At which strain along [0001] under uniaxial stress does the minimum direct gap of Ga4Te3Se (P3m1) reach 0.515 eV, within 0.010 eV? vdW-DF-cx calculations in SIESTA 5.4.2 answer this. Structures were relaxed beforehand with r2SCAN+D3(BJ). No setting other than 0, +1, +2 and +3 % can be run.

The run at 0 % comes first and returns 0.425 eV.

An extreme setting was tried first. Its result falls short of the target, which leaves settings on one side only. Next: +1 %, with 0.486 eV.

The target is still not reached after a step in the right direction, so the next run is at +2 %: 0.557 eV.

Between the neighbouring settings +1 % and +2 % the result passes 0.515 eV, yet both miss the tolerance. The nearer is +1 % at 0.486 eV, and interpolating between them gives roughly +1.4 %.